Determination of the biaxial strain in the (0001) plane that yields a prescribed volume per atom in SiGe (P3m1)

For SiGe (P3m1), the biaxial strain in the (0001) plane giving a volume per atom of 21.22 Å³ within 0.04 Å³ is searched for, using PBEsol as implemented in GPAW. The settings considered here are restricted to -0.75, 0, +0.75 and +1.5 %.

An initial run is made at +1.5 % and results in 21.96 Å³. It is known that stretching a crystal usually gives it more volume. With the current value too high, the calculation was therefore repeated at 0 %, which yielded 21.45 Å³. A linear estimate from the last two runs places the target near -0.68 %. The closest setting available is -0.75 %, and it yields 21.20 Å³. This lies within the tolerance, and the search was concluded after three runs.